# Finding the strain along [100] under uniaxial stress that gives Al2GaAs2P (Cm) a target minimum direct gap

For Al2GaAs2P (Cm), I need the strain along [100] under uniaxial stress that brings the minimum direct gap to 2.17 eV, within 0.01 eV. The runs use HSE06@PBE in GPAW. The geometries come from an earlier PBE relaxation. Only 0, +1.2, +2.4 and +3.6 % can be computed, so I stay with those.

I begin with 0 % and get 2.29 eV.

I started at one end of the available settings and the value was too high. Every remaining setting lies on one side. With +2.4 % the value is 2.17 eV. This result is within the tolerance, so no further runs are needed.